We search 12 bismuth-doped crystals that contain germanium for a change in volume per atom of 3.3 % within 0.1 %. The change in volume per atom of each candidate is calculated separately with LDA in VASP 6.6.1. We list the distance to the site's neighbours of the candidates in the table below. The values are taken from earlier calculations.

```json
[
  {"candidate": "Si2Ge2SnC", "crystal structure": "Imm2", "defect": "Bi-doped, cell of 30 atoms", "mean distance to neighbours (Å)": 2.477},
  {"candidate": "Si2GeSn", "crystal structure": "P-4m2", "defect": "Bi-doped, +2.4% biaxial strain in the (001) plane, cell of 32 atoms", "mean distance to neighbours (Å)": 2.704},
  {"candidate": "GeSn3O8", "crystal structure": "Immm", "defect": "Bi-doped, cell of 24 atoms", "mean distance to neighbours (Å)": 2.153},
  {"candidate": "Si11Ge", "crystal structure": "P3m1", "defect": "Bi-doped, cell of 48 atoms", "mean distance to neighbours (Å)": 2.603},
  {"candidate": "Ge6SnPb", "crystal structure": "P3m1", "defect": "Bi-doped, cell of 32 atoms", "mean distance to neighbours (Å)": 2.790},
  {"candidate": "SiGe7", "crystal structure": "P3m1", "defect": "Bi-doped, cell of 32 atoms", "mean distance to neighbours (Å)": 2.699},
  {"candidate": "GeSn4Te4Se", "crystal structure": "Cm", "defect": "Bi-doped, cell of 30 atoms", "mean distance to neighbours (Å)": 3.140},
  {"candidate": "Si2Ge", "crystal structure": "P3m1", "defect": "Bi-doped, cell of 36 atoms", "mean distance to neighbours (Å)": 2.633},
  {"candidate": "SrLi2GeS4", "crystal structure": "I-42m", "defect": "Bi-doped, +0.8% biaxial strain in the (001) plane, cell of 32 atoms", "mean distance to neighbours (Å)": 2.531},
  {"candidate": "Mg2TiGeO6", "crystal structure": "R3", "defect": "Bi-doped, cell of 40 atoms", "mean distance to neighbours (Å)": 2.198},
  {"candidate": "Si5GeN8", "crystal structure": "I-4", "defect": "Bi-doped, cell of 28 atoms", "mean distance to neighbours (Å)": 2.176},
  {"candidate": "SiGeSn2O8", "crystal structure": "C2/m", "defect": "Bi-doped, cell of 36 atoms", "mean distance to neighbours (Å)": 2.153}
]
```

We rely on a trend found in earlier results for bismuth-doped crystals that contain germanium. A larger distance to the site's neighbours there mostly comes with a smaller change in volume per atom. This trend informs which candidate to try.

1. The search starts with Bi-doped Ge6SnPb, which gives 2.5 %.
2. Too low a result calls for a smaller distance to the site's neighbours. The candidate Bi-doped Si2Ge, at 2.633 Å, gives 1.7 %.
3. The rule of thumb fails for Bi-doped Si2Ge, whose result moved away from the target. The distance to the site's neighbours does not account for everything. Since the value is too low, Bi-doped Mg2TiGeO6 is taken next for its smaller distance to the site's neighbours of 2.198 Å. The result is 2.8 %.
4. This result is too low, so the next candidate should have a smaller distance to the site's neighbours. It is Bi-doped GeSn3O8, with a distance to the site's neighbours of 2.153 Å, and gives 3.3 %.

This crystal is the one that was sought. Its value matches the target of 3.3 % within the tolerance.